The task is to find which of 12 crystals that contain gallium has a volume per atom of 21.212 Å³, within 0.700 Å³. We shall calculate the volume per atom with SevenNet-l3i5 in SevenNet 0.13.0, taking one candidate after another. The mean atomic mass is already known for all the candidates. It is listed below.

| candidate | structure | mean atomic mass (u) |
|---|---|---|
| Al5GaN6 | P31m | 24 |
| AlGaCu2S4 | I-4 | 44 |
| GaP | zinc blende | 50 |
| Y6AlGaC2 | Fm-3m | 65 |
| GaAlSb2 | R3m | 85 |
| Ga3InN4 | C2/m | 48 |
| GaIn2BiP2 | P3m1 | 95 |
| Ga2PbO4 | Cc | 59 |
| Al3Ga3As2P4 | Pmm2 | 47 |
| Al4GaAs5 | R3m | 55 |
| GaSbO4 | P3_121 | 43 |
| GaInSe3 | R-3c | 84 |

We can use earlier results for crystals that contain gallium here: those with a higher mean atomic mass mostly have a larger volume per atom, so this guides the choice.

The search starts with GaInSe3, for which we obtain 25.112 Å³. That is too high, so we pick a crystal with a lower mean atomic mass: Y6AlGaC2, whose mean atomic mass is 65 u. It gives 23.274 Å³. Fitting a straight line to the last two results, we expect the target near a mean atomic mass of 44 u. We try AlGaCu2S4, the nearest remaining candidate at 44 u, and get 18.907 Å³. A linear estimate from the last two results suggests a mean atomic mass of about 55 u. Among those left, Al4GaAs5 is nearest at 55 u. Its result is 23.654 Å³. We are above the target, so we go to Al3Ga3As2P4, whose mean atomic mass is lower at 47 u. This gives 21.663 Å³. That falls within the tolerance, so the search among the crystals is complete.